### Which thickness of a film with (110) faces gives PbTe (rock salt) the band gap I wanted

To find the thickness of a film with (110) faces that brings the band gap of PbTe (rock salt) to 1.15 eV (within 0.02 eV), I ran a series of PBE calculations in VASP 6.6.1. The only settings I can do runs at are 4.6, 9.3, 13.9 and 18.6 Å.

My first run was at 18.6 Å, which gives 0.81 eV. A run at one limit of the range gave a value that is too low. The search can only move inward from there. Next comes 13.9 Å, with a result of 0.85 eV. Right direction, not far enough. Going on to 4.6 Å gives 1.16 eV. Since this is within the tolerance, I ended the search here.